A search of crystals of space group Imm2 that contain phosphorus for a given band gap

Among 9 crystals of space group Imm2 that contain phosphorus, which has a band gap of 1.38 eV, within 0.04 eV? We calculate the band gap for one candidate after another with PBE in FLEUR MaX-R8.1. All structures had been relaxed with PBEsol before these calculations were made. Each candidate's mean atomic mass, known in advance, is given below.

```
candidate    mean atomic mass (u)
GaSb2As2P                   82.34
In3Sb2P                    103.16
Ga3As2P                     65.00
Ga5As3P2                    63.53
TaNbP2                      83.95
In3AsPN                     77.39
GaIn2AsP2                   72.71
Ga2In3As3P2                 77.06
Al2InAsP2                   50.94
```

For crystals of space group Imm2 that contain phosphorus, earlier results indicate that the band gap is mostly smaller where the mean atomic mass is higher. The choice of candidates follows this trend.

The first run concerns Ga5As3P2 and gives 1.00 eV.

The result falls short of the target. We therefore choose Al2InAsP2, whose mean atomic mass is lower (50.94 u), and obtain 1.39 eV.

The search therefore ends with this crystal.